### Selecting one of the arsenic-doped crystals that contain phosphorus by its change in volume per atom

The search covers 14 arsenic-doped crystals that contain phosphorus. The goal is a change in volume per atom within 0.04 % of 0.93 %, computed with PBE in the unnamed plane-wave code for one candidate after another. Known distances to the site's neighbours from earlier calculations, one per candidate:

```
candidate,crystal structure,defect,mean distance to neighbours (Å)
Sr2Cu6P5,I4/mmm,"As-doped, cell of 26 atoms",2.53
TaWMoP3,P3m1,"As-doped, cell of 24 atoms",2.57
In2PN,P-4m2,"As-doped, cell of 32 atoms",2.58
GaInSbP,P3m1,"As-doped, +2% biaxial strain in the (0001) plane, cell of 36 atoms",2.67
Ga5InP6,Cm,"As-doped, cell of 24 atoms",2.50
AlGa2In2P5,I-4m2,"As-doped, cell of 50 atoms",2.61
Ga2InP3,Cm,"As-doped, −3.6% biaxial strain in the (11-20) plane, cell of 24 atoms",2.49
InTlP2S7,C2,"As-doped, cell of 33 atoms",2.21
GaAlP2,R3m,"As-doped, cell of 28 atoms",2.44
SnP2O7,P-1,"As-doped, cell of 40 atoms",2.28
GaInP2,C2/m,"As-doped, cell of 36 atoms",2.76
Pd8PI,P-4,"As-doped, cell of 40 atoms",2.46
HfTiSbP,P6_3mc,"As-doped, cell of 32 atoms",2.61
LaFe4P12,Im-3,"As-doped, cell of 34 atoms",2.37
```

Among arsenic-doped crystals that contain phosphorus, a larger distance to the site's neighbours has mostly gone with a smaller change in volume per atom in earlier results, and the search uses this.

The search starts with As-doped In2PN, which yields 0.72 %.

The value is too low. Moving to a smaller distance to the site's neighbours, we take As-doped Ga5InP6, whose distance to the site's neighbours is 2.50 Å, and obtain 1.02 %.

The last two results, joined by a straight line, point to a distance to the site's neighbours of roughly 2.52 Å. Among those left, As-doped Sr2Cu6P5 is closest at 2.53 Å, and its result is 1.43 %.

The result for As-doped Sr2Cu6P5 moved away from the target, against the rule of thumb, so the distance to the site's neighbours is not all that counts. The search continues. Since the value exceeds the target, we pick As-doped TaWMoP3, with a larger distance to the site's neighbours of 2.57 Å. Its result is 0.96 %.

As-doped TaWMoP3 gives 0.96 % and thus meets the target of 0.93 %.